The goal is a strain normal to the plane of −0.679 % for Hf2Ta3C5 (R-3m), within 0.200 %. The setting varied is the biaxial strain in the (0001) plane. Calculations use SevenNet-l3i5 in SevenNet 0.13.0. Runs are possible only at the following settings: -2, -1, +1 and +2 %.

The starting setting is −2 %. The calculated value there is 1.671 %.

The current value is too high. It is known that a crystal that is stretched in a plane usually gets thinner across it. The search therefore moves to +1 %, which gives −0.811 %.

This value lies within the tolerance. The search is complete after two runs.

From the runs, the setting for exactly −0.679 % is estimated at about +0.84 % by interpolation.